Searching crystals of space group P4/mmm that contain oxygen for a chosen elastic constant C44

Here is our question. Which of 13 crystals of space group P4/mmm that contain oxygen has an elastic constant C44 of 67.72 GPa, within 3.00 GPa? We calculate the elastic constant C44 for one candidate at a time, using SevenNet-l3i5 in SevenNet. Here is a table of the volume per atom for all candidates. The values come from earlier calculations.

| candidate | volume per atom (Å³) |
|---|---|
| Sr2NbAlO6 | 12.5 |
| YCd4BiO4 | 19.4 |
| Sr2RuPbO6 | 14.2 |
| La2TiFeO6 | 12.5 |
| LiNb4O5F | 13.3 |
| ZrTiSn2O6 | 13.5 |
| Ba3TaRu2O9 | 13.7 |
| Ca2ZrTiO6 | 13.1 |
| YCd4SbO4 | 18.7 |
| LaAl2BiO6 | 11.0 |
| YCd4AsO4 | 17.3 |
| KLaHf2O6 | 14.0 |
| WMoO6 | 14.3 |

Here is a useful pattern from earlier results. Among crystals of space group P4/mmm that contain oxygen, the elastic constant C44 is mostly lower when the volume per atom is larger. This guides the search.

The search starts at YCd4BiO4. There the elastic constant C44 is 13.89 GPa.

This result is too low. So we pick a crystal with a smaller volume per atom. We choose WMoO6, whose volume per atom is 14.3 Å³. It gives 57.14 GPa.

By a straight line through the last two points, the target lies near 13.1 Å³ in volume per atom. Ca2ZrTiO6 (13.1 Å³) is nearest and gives 69.11 GPa.

Here we have found the crystal we were looking for. No more candidates need checking.